The aim is to find the pressure at which the mean nearest-neighbour distance of KLiTe (P4/nmm) reaches 2.9608 Å, to within 0.0070 Å. This is determined from calculations with PET-OMat-S in UPET. Results can only be obtained for 0, 1, 2 and 4 GPa.

The search begins at 0 GPa, which gives 3.0998 Å.

At this stage the result is too high. It is known that pressure usually brings the atoms closer together, so the search moved to 2 GPa, which gave 3.0216 Å.

On a linear estimate from the two latest runs, the target lies near 3.6 GPa. The nearest setting is 4 GPa, giving 2.9617 Å.

That is close enough to the target of 2.9608 Å, and the search stops after three runs.